Which of 10 crystals of space group P-31m has a band gap of 1.41 eV, within 0.10 eV? To find out, the band gap is calculated with r2SCAN in GPAW for one candidate at a time. For the structures themselves, a prior relaxation with PBEsol was used. For every candidate the mean atomic mass is known in advance. The values are given below.

| candidate | mean atomic mass (u) |
|---|---|
| Li2HfF6 | 34.0 |
| CdAs2O6 | 39.8 |
| HgAs2O6 | 49.6 |
| In2MoO6 | 46.8 |
| CdSn2Cl6 | 62.5 |
| Tl2MoO6 | 66.7 |
| PbAs2O6 | 50.3 |
| SrAs2O6 | 37.1 |
| La2MoO6 | 52.2 |
| Al2MoO6 | 27.3 |

In the search that follows, one guide is the trend seen earlier for crystals of space group P-31m: where the mean atomic mass is higher, the band gap is mostly smaller.

A first calculation, for Al2MoO6, yields a band gap of 1.93 eV.

The result lies above the target. The next candidate therefore has a higher mean atomic mass, namely Li2HfF6 at 34.0 u, and gives 8.39 eV.

Here the rule of thumb fails, as the value for Li2HfF6 has moved away from the target. Other factors besides the mean atomic mass must play a part, and further candidates are needed. With the last value too high, Tl2MoO6 is taken next, as its mean atomic mass (66.7 u) is higher. The calculation yields 1.35 eV.

The crystal sought is therefore this one, found within the tolerance of the target after three runs.